Calculations with PBEsol in the unnamed plane-wave code, done one candidate at a time, are used to find which of 12 films that contain tin has a surface energy of 0.5 J/m² within 0.1 J/m². The table lists the mean nearest-neighbour distance for each candidate, known from earlier calculations.

<table>
<tr><th>candidate</th><th>crystal structure</th><th>film</th><th>mean nearest-neighbour distance (Å)</th></tr>
<tr><td>Ba2SnPbO6(100)</td><td>I4/m</td><td>11.8 Å</td><td>2.1652</td></tr>
<tr><td>NiAg2Sn(100)</td><td>P4/nmm</td><td>4.2 Å</td><td>2.6121</td></tr>
<tr><td>TaSn2(101)</td><td>I4/mcm</td><td>10.8 Å</td><td>2.7983</td></tr>
<tr><td>SnO2(001)</td><td>Pbcn</td><td>7.9 Å</td><td>2.0198</td></tr>
<tr><td>HfSn2(0001)</td><td>P6_222</td><td>10.1 Å</td><td>2.9292</td></tr>
<tr><td>CaSnO3(10-11)</td><td>R-3</td><td>9.1 Å</td><td>2.0608</td></tr>
<tr><td>Li2SnN2(11-20)</td><td>P-3m1</td><td>6.5 Å</td><td>2.0340</td></tr>
<tr><td>BeSnSb2(110)</td><td>I-42d</td><td>19.2 Å</td><td>2.5226</td></tr>
<tr><td>InSn(010)</td><td>C2/m</td><td>10.1 Å</td><td>3.1548</td></tr>
<tr><td>CuAuSn2(11-20)</td><td>P312</td><td>3.7 Å</td><td>2.6229</td></tr>
<tr><td>In5Sn(10-10)</td><td>R32</td><td>9.9 Å</td><td>3.1253</td></tr>
<tr><td>Mg2SnS3(10-10)</td><td>P-3m1</td><td>9.8 Å</td><td>2.4827</td></tr>
</table>

Earlier results for films that contain tin show that those with a larger mean nearest-neighbour distance mostly have a lower surface energy. This guides the choice among the candidates. A first calculation, for Li2SnN2(11-20), yields 1.5 J/m². Too high a value calls for a larger mean nearest-neighbour distance. The candidate In5Sn(10-10), with 3.1253 Å, is calculated next and gives 0.4 J/m². This is the crystal the search was looking for, found after two runs.